## Finding the biaxial strain in the (001) plane that gives Ta2Co11NiMo2 (Amm2) the wanted volume per atom

We want to find the biaxial strain in the (001) plane at which Ta2Co11NiMo2 (Amm2) has a volume per atom of 11.692 Å³, within 0.020 Å³. The runs are done with MACE-MPA-0 in MACE. Keep in mind that calculations are available only at -2.25, -1.5, -0.75 and 0 %, so the answer has to be one of these settings.

Starting at 0 %, we find 11.889 Å³. So far the result is too high. Recall that stretching a crystal usually gives it more volume. Following that, we try −1.5 % next and obtain 11.681 Å³. The target is met within the tolerance, and the search is complete.